Selecting from crystals of three elements by density

We searched 10 crystals of three elements for one with a density of 3.34 g/cm³, to within 0.10 g/cm³. Candidates were calculated one after the other with PBEsol+D3(BJ) in Quantum ESPRESSO. The mean atomic mass of every candidate is known in advance and is listed below.

| candidate | mean atomic mass (u) |
|---|---|
| Al4As3P (Pmm2) | 45.46 |
| GaAlAs2 (P-4m2) | 61.64 |
| BeAuSb (P6_3mc) | 109.25 |
| Cd4Te3Se (Pmm2) | 113.93 |
| AlBN2 (P-6m2) | 16.45 |
| GaAlP2 (P3m1) | 39.66 |
| Mg3SbAs (Cmme) | 53.92 |
| InCuO2 (R-3m) | 52.59 |
| GaAlP2 (P-4m2) | 39.66 |
| BaLiH3 (cubic perovskite) | 29.46 |

For crystals of three elements, earlier results indicate that the density is mostly higher where the mean atomic mass is higher. The choice of candidates follows this trend.

For the first candidate, Cd4Te3Se, the calculation yields a density of 5.99 g/cm³. Since the result is too high, we moved to a lower mean atomic mass and calculated GaAlAs2 (61.64 u), obtaining 4.61 g/cm³. The value lies above the target. A crystal with a lower mean atomic mass is therefore next: Al4As3P, whose mean atomic mass is 45.46 u. It gives 3.48 g/cm³. This is above the target, so we turned to GaAlP2 (P3m1), whose mean atomic mass of 39.66 u is lower. Its result is 3.33 g/cm³. This crystal satisfies the target of 3.34 g/cm³, which ends the search.